# Search among crystals that contain niobium for a target density of states at the Fermi level

Among 8 crystals that contain niobium, one with a density of states at the Fermi level of 0.240 states/eV per atom, within 0.020 states/eV per atom, is sought. The density of states at the Fermi level is calculated for one candidate after another with WC in FLEUR. The geometries were taken from an earlier relaxation with PBEsol.

Values of the mean atomic mass are known for all candidates and are summarised below.

```
candidate          structure  mean atomic mass (u)
NbSnC2                 P-4m2                    59
TiNbSi3Ge                 C2                    50
TaNbC2                  R-3m                    74
TaNbSi2Ge2                Cm                    79
SrNbO3      cubic perovskite                    46
NbCo2            cubic Laves                    70
ZrNbCN                P4/mmm                    53
NbAlW                  P-6m2                   101
```

Among crystals that contain niobium, a higher density of states at the Fermi level is mostly seen where the mean atomic mass is higher, according to earlier results. This guides the selection.

The search starts with TaNbSi2Ge2, giving 0.286 states/eV per atom. Since the target has been exceeded, TaNbC2 is chosen for its lower mean atomic mass of 74 u, and it gives 0.342 states/eV per atom. Contrary to the rule of thumb, TaNbC2 gives a value further from the target, which shows that the mean atomic mass is not the only factor. The search goes on. As the value is too high, NbCo2 is calculated next, its mean atomic mass being lower at 70 u. The result is 1.480 states/eV per atom. With NbCo2, the search moves away from the target despite the rule of thumb, indicating that the mean atomic mass is not all that counts. Further candidates are considered. Since the target has been exceeded, SrNbO3 is chosen for its lower mean atomic mass of 46 u, and it gives 0.237 states/eV per atom. This crystal matches the target of 0.240 states/eV per atom, and the search is stopped.